For Sr3P2 (P-3m1), the goal is a band gap of 0.36 eV, with a tolerance of 0.02 eV. The setting to vary is the thickness of a film with (10-10) faces, and each run is an mBEEF calculation in VASP. The atomic positions and cell shapes were taken from PBEsol relaxations done beforehand. The available runs cover 4.4, 8.8, 13.2 and 17.6 Å and nothing in between.

A first run at 4.4 Å returns 0.00 eV. The search began at one boundary of the settings, where the value proved too low. Moving to the only side left, it tries 13.2 Å and finds 0.26 eV. The direction was right, but the step was too short. A run at 17.6 Å, further along, yields 0.37 eV. With the target reached within the tolerance, no further runs are needed. In total the search took three runs.